Question: at which pressure does the mean nearest-neighbour distance of SrSnO3 (I4/mcm) reach 2.1641 Å, within 0.0010 Å? Calculations with r2SCAN in VASP are used to find out. Runs can be done only at 0, 1.5, 3 and 6 GPa.

Beginning with 6 GPa, the value comes out at 2.1399 Å. So far the value is too low. Known from physics: pressure usually brings the atoms closer together. Next run uses 3 GPa and gives 2.1517 Å. A straight line through the last two runs reaches the target at about -0.2 GPa. The nearest available setting is 0 GPa, which gives 2.1646 Å. This meets the target of 2.1641 Å. Search ends.